For VZn4N4 (P-43m), the question is which pressure gives a volume per atom of 11.27 Å³, to within 0.03 Å³. It is answered with PET-OMat-S calculations in UPET. Runs can be performed only at 0, 2.5, 5 and 10 GPa.

A first run at 0 GPa yields 11.98 Å³. The value so far is too high. Since pressure lowers the volume per atom, the next setting is 5 GPa, which gives 11.60 Å³. The straight line through the two most recent runs meets the target at about 9.3 GPa. At 10 GPa, the nearest setting, the result is 11.29 Å³. This is within the tolerance, so the search ends.